For AlN (wurtzite), the strain along [11-20] under uniaxial stress was sought at which the band gap equalled 5.541 eV to within 0.008 eV. The band gap was calculated with HSE06 using VASP. Structural relaxation had been carried out separately, with PBEsol, prior to these calculations. The calculations were restricted to -2.25, -1.5, -0.75 and 0 %, and no other settings were available.

Starting at −0.75 %, the calculation gave a value of 5.596 eV. This was higher than the target. A single result did not show in which direction to move, so the calculation was repeated at −2.25 %, which gave 5.706 eV.

Drawing a straight line through the two most recent results gave an estimate of about 0.00 %. At 0 %, the nearest setting available, the value was 5.540 eV. This met the target of 5.541 eV within the tolerance, and no further runs were made.